### Finding the biaxial strain in the (100) plane at which AlCu2Ag2 (Immm) reaches a target strain normal to the plane

Target: a strain normal to the plane of 2.888 % for AlCu2Ag2 (Immm), with a tolerance of 0.300 %. We vary the biaxial strain in the (100) plane and calculate each case with r2SCAN in VASP 6.6.1. Any run has to use one of -2.4, -1.2, +1.2 and +2.4 %. Settings in between are not available.

Starting from +2.4 %, we obtain -2.306 %. The value so far is too low. Since a crystal that is stretched in a plane usually gets thinner across it, the next setting to try is +1.2 %, and it gives -1.299 %. A straight line through the last two runs reaches the target at about -3.8 %. The nearest available setting is -2.4 %, and it gives 3.056 %. That is inside the tolerance. No further runs are needed.